**Target longitudinal speed of sound for AgTe3 (Im-3m), varying the share of Te replaced by Se**

Goal: find the share of Te replaced by Se at which the longitudinal speed of sound of AgTe3 (Im-3m) reaches 3.551 km/s, within 0.010 km/s. Calculations with PET-OMAD-S in UPET 0.3.1 answer this. Runs are possible only at 0, 33.3, 66.7 and 100 %.

Run one is at 100 % and gives 3.718 km/s.
The first run used an extreme setting and gave a value that is too high, so only settings on one side remain. Next is 33.3 %, which gives 3.523 km/s.
The results at 33.3 % and 100 % bracket the target. A run at 66.7 %, in between, gives 3.558 km/s.
This is within the tolerance, so the search ends.